## A target transverse speed of sound among crystals that contain rubidium

PBE calculations in VASP 6.6.1 are run on 14 crystals that contain rubidium, one at a time, until one shows a transverse speed of sound of 1.90 km/s within 0.07 km/s. Earlier calculations give the volume per atom of each candidate:

| candidate | structure | volume per atom (Å³) |
|---|---|---|
| CsRbBr2 | R-3m | 46.8 |
| CsRbNa4B2O6 | Pmm2 | 14.7 |
| RbLiS | P6_3/mmc | 25.6 |
| RbAlGeO4 | P6_3 | 16.6 |
| RbI | CsCl type | 45.2 |
| CsRbHfCl6 | F-43m | 32.9 |
| RbMnF3 | cubic perovskite | 15.9 |
| RbH | rock salt | 27.7 |
| RbGeBr3 | cubic perovskite | 34.5 |
| Rb2TaNbO6 | Fm-3m | 13.5 |
| CsRbSnI6 | F-43m | 47.6 |
| RbKLa2Te4 | C2/m | 40.8 |
| RbPbBr3 | cubic perovskite | 42.8 |
| CsRb3I2Br2 | I4/mmm | 50.6 |

Earlier results for crystals that contain rubidium show that those with a larger volume per atom mostly have a lower transverse speed of sound. This guides the choice. CsRbBr2 is calculated first and gives 1.30 km/s. Since the value falls short of the target, we pick RbKLa2Te4, with a smaller volume per atom of 40.8 Å³. Its result is 1.73 km/s. By a linear estimate, the target corresponds to a volume per atom of about 38.4 Å³. The next candidate is RbGeBr3, nearest at 34.5 Å³, which gives 1.76 km/s. The result lies below the target. A crystal with a smaller volume per atom comes next, RbH (27.7 Å³), and gives 1.82 km/s. A linear estimate from the last two results places the target near a volume per atom of 18.6 Å³. The closest candidate left is RbAlGeO4, at 16.6 Å³, which yields 2.96 km/s. The last two results, joined by a straight line, point to a volume per atom of roughly 26.9 Å³. Among those left, RbLiS is closest at 25.6 Å³, and its result is 2.58 km/s. The search is complete without a hit. Its guiding rule, applied to the results, places the volume per atom of the wanted crystal between 25.6 Å³ and 27.7 Å³. All untried candidates fall outside this window. The closest value, 1.82 km/s, was found for RbH.